We need the biaxial strain in the (001) plane that brings the mean nearest-neighbour distance of Ga3SbAs2 (Imm2) to 2.4743 Å, within 0.0010 Å. Runs are made with PBEsol in VASP. The run grid is fixed at -1.5, -0.75, 0, +0.75 and +1.5 %. Points between these settings cannot be run.

At +0.75 %, the first calculation gives 2.4860 Å. It is known that stretching a crystal usually moves its atoms apart. The value is too high, so -0.75 % is the next setting. It gives 2.4741 Å. The target was 2.4743 Å. This result is within the tolerance, so the search stops. Between the runs, the interpolated setting for 2.4743 Å is about -0.725 %.